### Setting the volume per atom of K3ZnH5 (I4/mcm) through the choice of biaxial strain in the (100) plane

Target: a volume per atom of 16.325 Å³ for K3ZnH5 (I4/mcm), give or take 0.020 Å³. The setting to find is the biaxial strain in the (100) plane. Calculations are done with PBEsol in GPAW 26.7.0. The available settings are -0.75, 0, +0.75 and +1.5 %. There are no runs at any other setting.

At 0 %, the result is 16.483 Å³.

Current value: too high. The physics says that stretching a crystal usually gives it more volume, so the next setting is -0.75 %, and it yields 16.328 Å³. That meets the target of 16.325 Å³ within the tolerance, which ends the search.